Target: in-plane stress of Pb2SeS (R-3m) equal to -1.0 GPa, tolerance 0.1 GPa. Variable: biaxial strain in the (0001) plane. Method: PET-MAD-S 1.6. Program: UPET. Runs are available only at the following settings: -1.5, -0.75, +0.75 and +1.5 %.

The initial calculation at +0.75 % yields 0.5 GPa.

Because more stretching needs more tensile stress, and the value obtained so far is too high, the search moves to -1.5 %. This run gives -1.0 GPa. This value lies within the tolerance around the target of -1.0 GPa, so the search stops here.